GaP (wurtzite): finding the biaxial strain in the (0001) plane that gives a chosen density

At what biaxial strain in the (0001) plane does the density of GaP (wurtzite) reach 4.03 g/cm³, within 0.01 g/cm³? Calculations with r2SCAN in the unnamed plane-wave code answer this question. Only the settings -1.5, -0.75, 0, +0.75 and +1.5 % can be computed.

Starting at 0 %, we obtain 4.13 g/cm³. The value so far is too high. It is known that stretching a crystal usually lowers its density. The next setting is therefore +0.75 %, on the side this points to. It gives 4.08 g/cm³. By a linear estimate, the target lies at about +1.50 %. The closest setting we can use is +1.5 %, which gives 4.03 g/cm³. The tolerance is satisfied. The search therefore ends.